Finding the biaxial strain in the (010) plane that gives Sb2Se3 (Pnma) a chosen volume per atom

At which biaxial strain in the (010) plane does the volume per atom of Sb2Se3 (Pnma) come to 28.25 Å³, within 0.08 Å³? We determine this with rVV10 in the unnamed code. Only the settings -3, -2, -1 and 0 % are open to calculation.

A first calculation at 0 % gives 28.85 Å³. The current result is too high. It is known that stretching a crystal usually gives it more volume. The search accordingly steps to -2 %, where the value becomes 28.05 Å³. The target lies between the results at -2 % and 0 %, so we try -1 %, which lies between them, and obtain 28.43 Å³. Since -2 % and -1 % are adjacent settings whose results lie on either side of 28.25 Å³, and neither lies within the tolerance, the search stops here. It reports -1 % as the closest, with 28.43 Å³, and estimates from a straight line that the target corresponds to about -1.5 %.